At which strain along [0001] under uniaxial stress does the mean nearest-neighbour distance of Ga2PN (P3m1) reach 2.0611 Å, within 0.0009 Å? Calculations with PET-MAD-S 1.6 in UPET 0.3.1 are used to find out. Calculations are available only at -1.2, 0, +1.2 and +2.4 %.

A first calculation at 0 % yields 2.0661 Å. The value so far is too high. Since stretching a crystal usually moves its atoms apart, the next setting is -1.2 %. It gives 2.0607 Å.

The target was 2.0611 Å. This result is within the tolerance, so no further run is needed. An interpolation between the runs places the exact value of 2.0611 Å near -1.11 %.